### Finding the pressure that gives In2Se3 (P6_1) a target band gap

The question is at which pressure the band gap of In2Se3 (P6_1) reaches 1.303 eV, within 0.008 eV. I answered it with MS2 calculations in VASP. Before these calculations, the structures had been relaxed with a different method, LDA. The choice is limited to 0, 0.5, 1, 1.5 and 2 GPa, so any answer has to be one of those.

At 0 GPa the result is 1.435 eV. Too high on the first try, and that try was already at one end of the range. So the remaining candidates all lie on one side, and the next run uses 0.5 GPa, giving 1.404 eV. A linear estimate from the last two runs says about 2.13 GPa. So the next run is at 2 GPa, the nearest available, giving 1.288 eV. The target now lies between the results at 0.5 GPa and 2 GPa, so the next run is at 1.5 GPa, in between. It gives 1.329 eV. Between 1.5 GPa and 2 GPa the result passes through 1.303 eV, yet both land outside the tolerance. There is no setting in between to try. Of the two, 2 GPa comes closer, giving 1.288 eV. Interpolating linearly, the target would be reached at roughly 1.82 GPa.